**Selecting from crystals that contain beryllium a crystal of given effective electron mass**

To identify, among 8 crystals that contain beryllium, a crystal with an effective electron mass of 0.16 mₑ to within 0.02 mₑ, PBE+D3(BJ) calculations in GPAW are carried out for one candidate after another.

Previous calculations provide the minimum direct gap for all of the candidates. These values are given below.

```
candidate,structure,minimum direct gap (eV)
BeCl2,Ibam,6.7
ZnBeS2,P3m1,3.2
ZnBeTeSe,P3m1,1.4
BeCd2SeS2,P3m1,1.0
Li2Be2SeC,P4mm,1.9
Li2Be2CS,P4mm,2.1
Be2AsI,P3m1,2.0
Be2PI,P3m1,2.9
```

Earlier results for crystals that contain beryllium show that those with a larger minimum direct gap mostly have a larger effective electron mass, and this guides the choice of candidate. For ZnBeS2, the first crystal calculated, the effective electron mass is 0.64 mₑ. To lower the result, a candidate with a smaller minimum direct gap is needed, and ZnBeTeSe (1.4 eV) is calculated next, giving 0.16 mₑ. As the value lies within the tolerance of the target, this crystal is the one sought, found after two runs.